Using UPET 0.3.1 with PET-OMat-S, we calculate the maximum zone-centre phonon frequency without LO shift of 12 crystals of space group Pm one at a time, until one reaches 456.13 cm⁻¹ within 4.00 cm⁻¹. Below, each candidate is listed with its volume per atom from earlier calculations.

<table>
<tr><th>candidate</th><th>volume per atom (Å³)</th></tr>
<tr><td>Ni3PdRu4Si4</td><td>12.632</td></tr>
<tr><td>PdRu3Ge4</td><td>15.347</td></tr>
<tr><td>Pt3RuSiGe3</td><td>16.017</td></tr>
<tr><td>CoNi3Si3Ge</td><td>12.400</td></tr>
<tr><td>VPdSiGe</td><td>15.166</td></tr>
<tr><td>PdPtSiGe</td><td>15.989</td></tr>
<tr><td>TiNi6Ir2Si3</td><td>12.084</td></tr>
<tr><td>Co3PtSi2Sn2</td><td>15.391</td></tr>
<tr><td>TiCoNi2Si4</td><td>12.852</td></tr>
<tr><td>ZnBe2Al2Pd</td><td>14.501</td></tr>
<tr><td>V3Co4NiSi4</td><td>11.909</td></tr>
<tr><td>Co2NiPtSi4</td><td>12.775</td></tr>
</table>

The choice is guided by earlier results for crystals of space group Pm: where the volume per atom is larger, the maximum zone-centre phonon frequency without LO shift is mostly lower.

A first run on TiCoNi2Si4 yields 425.49 cm⁻¹.

With the result too low, we turn to TiNi6Ir2Si3, which has a smaller volume per atom (12.084 Å³). Result: 405.52 cm⁻¹.

This run on TiNi6Ir2Si3 went the wrong way, showing that volume per atom is not the only factor. We continue the search. Since the result falls short, the next pick has a smaller volume per atom: V3Co4NiSi4 at 11.909 Å³, yielding 457.24 cm⁻¹.

With this result, the crystal that was looked for is found after three runs.